This section describes a search for the biaxial strain in the (0001) plane that brings the volume per atom of BaAlSiH (P3m1) to 20.897 Å³, within a tolerance of 0.020 Å³. All runs used PET-MAD-S 1.6 in UPET 0.3.1. Runs could be performed only at -1, -0.5, 0, +0.5 and +1 %.

We started at 0 %, which gives 21.151 Å³.

Our value is too high. We know that stretching a crystal usually gives it more volume, so the next setting to try is -0.5 %, and it yields 21.029 Å³.

A straight line through the last two runs reaches the target at about -1.04 %. The nearest available setting is -1 %, which gives 20.907 Å³.

The result falls within the tolerance, which completes the search after three runs.